**Which of the zinc-doped crystals that contain oxygen has the wanted maximum gap near the Fermi level**

We search 11 zinc-doped crystals that contain oxygen for one whose maximum gap near the Fermi level equals 4.692 eV within 0.200 eV. Each candidate in turn gets a calculation with r2SCAN in the unnamed plane-wave code. The following table collects the change in volume per atom of the candidates, as earlier calculations give it.

| candidate | crystal structure | defect | change in volume (%) |
|---|---|---|---|
| LaGaSe2O | Pca2_1 | Zn-doped, cell of 40 atoms | -0.559 |
| Sr2NbAlO6 | Fm-3m | Zn-doped, cell of 40 atoms | 1.450 |
| HfSiO4 | I4_1/amd | Zn-doped, cell of 48 atoms | 1.517 |
| In2CdO4 | spinel | Zn-doped, cell of 56 atoms | -0.884 |
| InCuO2 | C2/m | Zn-doped, +0.75% biaxial strain in the (11-20) plane, cell of 36 atoms | 0.737 |
| AlAgO2 | Pna2_1 | Zn-doped, cell of 32 atoms | 0.663 |
| GaAgO2 | Pna2_1 | Zn-doped, cell of 32 atoms | -0.526 |
| LiAlO2 | P4_12_12 | Zn-doped, cell of 32 atoms | 3.126 |
| GaInCu2O4 | P-3m1 | Zn-doped, cell of 32 atoms | 1.095 |
| MnAlO3 | P-1 | Zn-doped, cell of 30 atoms | -1.098 |
| YAlO3 | R32 | Zn-doped, cell of 40 atoms | 1.643 |

The choice follows a trend from earlier results for zinc-doped crystals that contain oxygen: those with a larger change in volume per atom mostly have a larger maximum gap near the Fermi level.

We begin with Zn-doped GaInCu2O4 and obtain 0.403 eV. Too low, so we pick a crystal with a larger change in volume per atom, namely Zn-doped YAlO3 at 1.643 %. It yields 4.680 eV. The crystal thus fulfils the condition, and the search ends after two runs.